Finding the pressure that gives HfTiSnPbO6 (F-43m) a chosen volume per atom

At which pressure does the volume per atom of HfTiSnPbO6 (F-43m) reach 12.596 Å³, within 0.030 Å³? We answer this with calculations using PBE in VASP. Runs can be done at 0, 3, 6 and 9 GPa, and at no other setting.

At 0 GPa, the first run gives 13.222 Å³. At this point the result is too high. It is known that pressure lowers the volume per atom. Applying this, the next setting is 3 GPa, and the run gives 13.002 Å³. A straight line through the last two runs reaches the target at about 8.5 GPa. The nearest available setting is 9 GPa, and it gives 12.612 Å³. This lies within the tolerance around the target, and the search is complete after three runs.